The aim is to find, among 11 crystals of four elements, a crystal whose elastic constant C11 is 248.3 GPa, to within 9.0 GPa. Candidates are calculated one after the other using GFN1-xTB in tblite.

For each candidate, the mean nearest-neighbour distance is known from earlier calculations:

| candidate | mean nearest-neighbour distance (Å) |
|---|---|
| Ga3In3AsP5 (P3m1) | 2.48 |
| Al3Ga2As3P2 (R3m) | 2.41 |
| AlGa3SbP3 (P3m1) | 2.43 |
| Si4GePbN8 (F-43m) | 1.94 |
| In4SbAsP2 (I-42m) | 2.62 |
| ZrSi3Ge3C (P3m1) | 2.27 |
| GaInAsP (P3m1) | 2.48 |
| Al2Ga4SbAs5 (P3m1) | 2.48 |
| B4SbAs2P (R3m) | 2.03 |
| Al4Ga2As5P (P3m1) | 2.42 |
| AlB3AsP3 (P3m1) | 2.06 |

Earlier results for crystals of four elements show that those with a larger mean nearest-neighbour distance mostly have a lower elastic constant C11, which helps guide the choice.

First up is GaInAsP, with a result of 99.6 GPa.

That is too low, so the next candidate has a smaller mean nearest-neighbour distance: AlB3AsP3, with 2.06 Å. It gives 236.6 GPa.

A straight line through the last two results puts the target at a mean nearest-neighbour distance of about 2.02 Å. Of the candidates left, B4SbAs2P comes nearest, at 2.03 Å, and gives 319.2 GPa.

Here the search comes to an end. Going by the rule that guided it and the results in hand, the crystal being sought would have a mean nearest-neighbour distance between 2.03 Å and 2.06 Å. None of the candidates still untried falls there. For reference, the closest result was 236.6 GPa, obtained for AlB3AsP3.